The question is which of 8 point defects in crystals that contain zinc has a substitution energy of 1.6 eV, within 0.2 eV. We calculate the substitution energy with PBEsol in the unnamed plane-wave code, one candidate at a time. Earlier calculations give us the change in volume per atom for each candidate. They are collected here:

\begin{tabular}{lrrr}
\hline
candidate & crystal structure & defect & change in volume (\%) \\
\hline
ZnBe6Ni & R-3m & Fe-doped, cell of 32 atoms & 1.2 \\
ZnSnP2 & I-42d & Er-doped, cell of 32 atoms & 1.0 \\
ZnSiP2 & I-42d & Sb-doped, cell of 32 atoms & 2.5 \\
MgZn2O3 & P3m1 & Li-doped, cell of 48 atoms & -0.7 \\
Mg2ZnCdO4 & P3m1 & F-doped, cell of 32 atoms & 1.8 \\
Zn2SiO4 & I-42d & In-doped, cell of 42 atoms & 2.3 \\
Cu2ZnSnS4 & I-4 & Lu-doped, cell of 32 atoms & 0.4 \\
Cu2ZnSnSe4 & I-42m & Y-doped, cell of 32 atoms & 0.8 \\
\hline
\end{tabular}

Among point defects in crystals that contain zinc, a larger change in volume per atom has mostly gone with a higher substitution energy in earlier results, so we can use the change in volume per atom as a guide.

Let's begin with F-doped Mg2ZnCdO4. Its substitution energy is −0.2 eV.

The value is below the target, so we move to Sb-doped ZnSiP2, with its larger change in volume per atom of 2.5 %. It gives 2.2 eV.

A linear estimate from the last two results points to a change in volume per atom of roughly 2.3 %. So we take In-doped Zn2SiO4, whose change in volume per atom is 2.3 %, and get 1.6 eV.

This is close enough to the target of 1.6 eV, so the search can stop with this crystal.